### Ge4Se3S (P2_1): solving for the strain along [010] under uniaxial stress that yields a given minimum direct gap

We want to find the strain along [010] under uniaxial stress at which Ge4Se3S (P2_1) has a minimum direct gap of 0.850 eV, give or take 0.006 eV. The runs use LDA in GPAW 26.7.0 with local orbitals. We started from structures that had been relaxed with rev-vdW-DF2. Calculations are possible at -2.4, -1.2, 0, +1.2 and +2.4 %, and at no other settings.

We start at 0 % and get 0.923 eV. That is too high, and one run does not tell us which way to go, so we try -1.2 % next. It gives 0.904 eV. We are getting closer but are not there yet, so we continue to -2.4 % and obtain 0.847 eV. The result falls within the tolerance, which completes the search. An interpolation between the calculated points puts exactly 0.850 eV at around -2.34 %.